### Search among crystals that contain sodium for a target effective hole mass

Which of 12 crystals that contain sodium has an effective hole mass of 2.24 mₑ, within 0.10 mₑ? To answer this, I calculated the effective hole mass of one candidate after another with PBE in GPAW. Prior to these calculations, the crystal structures were relaxed with PBEsol. For reference, the candidates and their band gap, known from earlier calculations, are:

| candidate | band gap (eV) |
|---|---|
| CsNaPb2Br6 (P4/mmm) | 1.5 |
| NaH2N (Fddd) | 2.0 |
| KNaTeO3 (P3) | 3.5 |
| NaBiTe2 (R3m) | 0.9 |
| Na2TaNbO6 (P4/m) | 2.0 |
| Na5InSe2S2 (P2_1) | 1.8 |
| NaSi (C2/c) | 1.1 |
| Na2MoSnO6 (R-3) | 2.3 |
| NaAgCl2 (P-3m1) | 1.6 |
| Na4CrSO8 (Amm2) | 2.8 |
| NaScTi2O6 (P4/mmm) | 1.5 |
| Na2NbSbO6 (R-3) | 2.7 |

For crystals that contain sodium, earlier calculations show that the effective hole mass mostly rises with the band gap: a larger band gap usually comes with a larger effective hole mass. This guided my choice. The first candidate is NaAgCl2, whose effective hole mass comes out as 1.36 mₑ. To raise the result, I turned to Na2MoSnO6, which has a larger band gap of 2.3 eV. Its result is 3.13 mₑ. Linearly, the last two results suggest a band gap of roughly 1.9 eV. The nearest remaining candidate, Na5InSe2S2 (1.8 eV), gives 0.59 mₑ. The value is below the target. Moving to a larger band gap, I calculated NaH2N, whose band gap is 2.0 eV, and found 2.25 mₑ. With this result, the crystal meets the target value 2.24 mₑ, and no further candidates were needed.